The question here is at which biaxial strain in the (100) plane the band gap of SiGeC14 (Imm2) reaches 2.7 eV, within 0.1 eV. We answer it with HSE06@PBE calculations in GPAW. The geometries going into these calculations come from a prior relaxation with PBE. Calculations are possible at -0.75, 0, +0.75 and +1.5 %, and at no other settings.

At 0 %, the first calculation comes out at 2.5 eV.

Too low so far. A second run at +1.5 % will show which direction to take, and it gives 2.2 eV.

Drawing a straight line through the last two points puts the target near −1.00 %. We run at −0.75 %, the closest setting we can use, and get 2.7 eV.

The result falls within the tolerance, which completes the search.